**Effect of pressure on the density of SnPbO3 (cubic perovskite)**

At which pressure does the density of SnPbO3 (cubic perovskite) reach 9.054 g/cm³, within 0.030 g/cm³? Calculations with PBE in CP2K answer this. The data set covers 0, 3, 6 and 9 GPa and no other settings.

The search begins at 0 GPa, with a result of 8.702 g/cm³.

Because pressure raises the density, a value that is too low calls for a move to 3 GPa. The run with 3 GPa gives 8.892 g/cm³.

The last two runs give a linear estimate of about 5.6 GPa. The next run is at 6 GPa, the nearest available setting. It gives 9.068 g/cm³.

This is close enough to 9.054 g/cm³. The search is complete.